### Screening crystals that contain platinum by Young's modulus

The task is to find which of 8 crystals that contain platinum has a Young's modulus of 190.1 GPa, to within 4.0 GPa. Calculations with SevenNet-0 in SevenNet 0.13.0 give the Young's modulus of one candidate at a time.

The following table reports the formation energy of each candidate as known from earlier calculations.

```
candidate    structure  formation energy (eV/atom)
Fe2CoNi2Pt3       Cmmm                      -0.110
Fe2Ni4CuPt        P2/m                       0.006
Ni2Pt12Ru         I4/m                      -0.001
VNiPt             Imm2                      -0.441
PdPt3SiGe3          Pm                      -0.526
Fe2PdPt           Cmmm                      -0.167
Ni2AuPtSi4          Pm                      -0.374
MnFeCo5Pt         Pmmm                      -0.036
```

The choice follows a trend from earlier results for crystals that contain platinum: those with a higher formation energy mostly have a higher Young's modulus.

A calculation for Ni2Pt12Ru, the first candidate, yields 131.7 GPa. To raise the result, the next candidate is Fe2Ni4CuPt, whose formation energy of 0.006 eV/atom is higher. It gives 190.3 GPa. This crystal fits the target of 190.1 GPa, and the search concludes after two runs in total.